For LuAl2BiO6 (Fm-3m), the pressure is sought at which the density equals 8.63 g/cm³ within a tolerance of 0.02 g/cm³. The calculations use PBEsol in ABINIT. At settings other than 0, 3, 6 and 9 GPa, no runs could be done.

A first run is made at 6 GPa. It gives 8.87 g/cm³.

The current result is too high, and pressure raises the density. This fixes the side on which the next setting is chosen. At 3 GPa the calculation gives 8.76 g/cm³.

By a linear estimate based on the last two runs, the target lies at about -0.5 GPa. The next run is therefore at 0 GPa, with the result 8.64 g/cm³.

The result therefore agrees with the target of 8.63 g/cm³ within the tolerance, and no further run is needed.